Among 10 crystals that contain lanthanum, the aim is a density of states near the Fermi level of 0.33 states/eV per atom within 0.02 states/eV per atom. Candidates are calculated one after another with SCAN in VASP. Structural relaxation preceded the calculations and was done with PBE.

Below, each candidate appears with its known mean atomic mass.

| candidate | mean atomic mass (u) |
|---|---|
| La2ZnAu (P4/mmm) | 135.0 |
| LaYTi2O6 (Pm) | 42.0 |
| La2ScFeO6 (P4/mmm) | 47.5 |
| KLaRu2O6 (P4/mmm) | 47.6 |
| LaTi2BiO6 (R32) | 54.0 |
| La2ZnRh (P4/mmm) | 111.5 |
| LaFeSe3 (cubic perovskite) | 86.3 |
| LaMoN3 (P4mm) | 55.4 |
| LaRuBi2O6 (R3) | 75.4 |
| LaTiAl2O6 (P-3m1) | 33.7 |

In earlier results for crystals that contain lanthanum, those with a higher mean atomic mass were mostly the ones with a higher density of states near the Fermi level. This is used to pick the next candidate.

Starting with KLaRu2O6, the calculation gives 0.71 states/eV per atom. Too high. Moving to a lower mean atomic mass, the next choice is LaTiAl2O6 (33.7 u), which yields 0.34 states/eV per atom. With this crystal found, the search is complete after two runs.